The goal was to identify which of 15 crystals of space group P3m1 has a mean nearest-neighbour distance of 1.858 Å to within 0.030 Å. For this purpose, the mean nearest-neighbour distance was calculated with PBEsol in VASP, one candidate after another.

For all candidates, the mean atomic mass is available in advance and is summarized below.

\begin{tabular}{lr}
\hline
candidate & mean atomic mass (u) \\
\hline
CoIr & 125.6 \\
In3TeSeS & 97.2 \\
AlGa4B3As4N4 & 43.4 \\
YGaP2 & 55.1 \\
ZrSi2SnC2 & 48.4 \\
Pd3Pt2Si3Ge2 & 93.9 \\
MgZnBeTe3 & 80.2 \\
VMnBiAs & 97.4 \\
CoNiSn & 78.8 \\
Sc3In4BN8 & 44.8 \\
MnSnBiN & 99.2 \\
InB3AsN3 & 33.0 \\
Al3Sb2As & 66.6 \\
Mg3Te2S & 60.0 \\
Si5GeC6 & 23.8 \\
\hline
\end{tabular}

Earlier results for crystals of space group P3m1 link a higher mean atomic mass to a larger mean nearest-neighbour distance in most cases, and this tendency served as a guide in choosing among them.

The search started with InB3AsN3, whose mean nearest-neighbour distance comes out as 1.660 Å. The value falls short of the target, and we therefore selected Sc3In4BN8, whose mean atomic mass of 44.8 u is higher. Its calculation gives 2.011 Å. A straight line through the last two results puts the target at a mean atomic mass of about 39.7 u. Of those left, AlGa4B3As4N4 comes nearest (43.4 u), and it gives 1.846 Å. The search concludes with AlGa4B3As4N4, whose value of 1.846 Å lies within the tolerance, after three runs.